# Which biaxial strain in the (11-20) plane gives ZrBeSi (P6_3/mmc) the maximum zone-centre phonon frequency without LO shift we want

I search for the biaxial strain in the (11-20) plane that gives ZrBeSi (P6_3/mmc) a maximum zone-centre phonon frequency without LO shift of 678.95 cm⁻¹, within 2.00 cm⁻¹. The runs use PBEsol in GPAW. Keep in mind that the setup allows -3, -2, -1 and 0 % and nothing else.

My first run is at -3 %. It gives 724.88 cm⁻¹.
The first run was made at an extreme of the available settings, and the value obtained was too high. Only the settings on one side therefore remain, and -2 % is taken next. It gives 716.34 cm⁻¹.
Since the last step goes the right way without getting there, I try -1 %, further on, and get 701.22 cm⁻¹.
A straight line through the last two runs reaches the target at about +0.5 %. The nearest setting available is 0 %, and it gives 680.20 cm⁻¹.
This lies within the tolerance, so I stop the search.